The task is to find the share of O replaced by N at which In2Ge2O7 (C2/m) has a gap between filled and empty levels of 0.61 eV, to within 0.06 eV. Calculations with PBE, performed in GPAW, provide the answer. Only the settings 0, 4.76, 7.14 and 14.29 % can be used in the calculations.

The first run, at 0 %, gives 1.75 eV. An initial value above the target, obtained at the limit of the range, left settings on only one side to try. Next was 4.76 %: 1.00 eV. A straight line through the last two runs reaches the target at about 7.2 %. The nearest available setting is 7.14 %, which gives 0.88 eV. The last two runs suggest, by a linear estimate, a setting of about 12.5 %. The closest one available is 14.29 %, and it yields 0.61 eV. This agrees with the target of 0.61 eV within the tolerance, which concludes the search after four runs.